I looked for a crystal among 8 crystals that contain gallium with a minimum direct gap of 1.10 eV within 0.07 eV, calculating one candidate at a time with vdW-DF in SIESTA. The crystal structures had been relaxed with PBE before these calculations.

For every candidate, the mean atomic mass is known in advance:

| candidate | structure | mean atomic mass (u) |
|---|---|---|
| AlGaO3 | C2/m | 28.9 |
| AgGaS2 | I-42d | 60.4 |
| Al5Ga2AsN8 | P-42m | 28.8 |
| GaN | zinc blende | 41.9 |
| Al5Ga2InN8 | P-42m | 31.3 |
| GaInO3 | R-3c | 46.5 |
| Ga2AsP | Cm | 61.3 |
| AlGa4As5 | Cm | 68.0 |

In earlier results for crystals that contain gallium, the minimum direct gap was mostly smaller where the mean atomic mass was higher. I took this as the guide for the search. First candidate: Ga2AsP, giving 0.86 eV. The result is below the target, so I took AgGaS2, with a lower mean atomic mass of 60.4 u. It gives 1.11 eV. This crystal is the one being sought, so the search ends after two runs.